# Picking from crystals of two elements by minimum direct gap

The question now is which of 11 crystals of two elements has a minimum direct gap of 3.10 eV, to within 0.10 eV. I calculate the minimum direct gap with LDA in SIESTA, one candidate at a time.

From earlier calculations I already know the formation energy of each candidate:

```
candidate         formation energy (eV/atom)
WO3 (Pbca)                             -2.54
Si7Ge (Amm2)                            0.00
GeTe (R3m)                             -0.10
Ta2O5 (Cmmm)                           -3.32
WS3 (P4/ncc)                           -0.52
GaN (rock salt)                        -0.56
GaN (NiAs type)                        -0.40
BN (Fmm2)                              -1.71
Si2Ge (I4_1/amd)                        0.01
HfS2 (P6_3mc)                          -1.78
Si5Ge (P3m1)                            0.01
```

I rely on a pattern seen earlier for crystals of two elements: those with a higher formation energy mostly show a smaller minimum direct gap. My first choice is GaN (NiAs type), with a result of 1.87 eV. Too low, then. I move to BN, whose formation energy is lower at -1.71 eV/atom, and get 4.35 eV. Since the value lies above the target, I choose a crystal with a higher formation energy. This is GaN (rock salt) (-0.56 eV/atom), which gives 3.10 eV. That meets the target 3.10 eV within the tolerance, so the search ends with this crystal.